At which pressure does the density of Sc2SiGeO7 (Cm) reach 3.936 g/cm³, within 0.010 g/cm³? Calculations with rigid-ion Morse in LAMMPS answer this. Runs are possible only at 0, 4, 8 and 12 GPa.

A first calculation at 12 GPa returns 4.024 g/cm³.

The value so far is too high. Since pressure raises the density, the next run moves to 8 GPa, which gives 3.943 g/cm³. This falls within the tolerance, so the search for 3.936 g/cm³ ends with two runs.